# Reaching a set band gap in ZnS (wurtzite) by adjusting the thickness of a film with (10-10) faces

At which thickness of a film with (10-10) faces does the band gap of ZnS (wurtzite) come to 2.30 eV, within 0.01 eV? Calculations with PBE in CP2K answer this. All structures were first relaxed with PBEsol, and these relaxed structures were used here. Results are available for 6.6, 9.8, 13.1 and 16.4 Å, and nowhere in between.

A first calculation at 9.8 Å yields 2.36 eV. This is too high, and one run does not show which way to go, so a second run follows at 13.1 Å. It gives 2.32 eV. The change went the right way and fell short, so the search continues to 16.4 Å, where the result is 2.30 eV. This meets the target: at 16.4 Å the value is 2.30 eV, close enough to 2.30 eV, after three runs in all.